The task here is to find, among 13 crystals of space group I4_1/amd, a crystal whose band gap is 6.51 eV within 0.20 eV. Each candidate is calculated in turn with LDA in Quantum ESPRESSO. As a starting point, earlier calculations supply the volume per atom of each candidate, summarised below.

| candidate | volume per atom (Å³) |
|---|---|
| ZrCO4 | 9.1 |
| MgHfN2 | 10.8 |
| Si | 14.8 |
| Sb | 27.7 |
| NbMo | 16.0 |
| In | 25.1 |
| SiO2 | 8.4 |
| LaVO4 | 14.6 |
| ZrO2 | 13.9 |
| Sn | 26.0 |
| HfCdN2 | 12.3 |
| BSbO4 | 8.9 |
| HfSiO4 | 10.5 |

Earlier results for crystals of space group I4_1/amd show that those with a larger volume per atom mostly have a smaller band gap. We use this to guide the choice among the candidates.

The search opens with LaVO4, which gives 3.00 eV.

The result lies below the target, and we therefore turn to a crystal with a smaller volume per atom: SiO2, whose volume per atom is 8.4 Å³. It gives 6.49 eV.

This crystal therefore meets the target of 6.51 eV within the tolerance, and the search ends after two runs.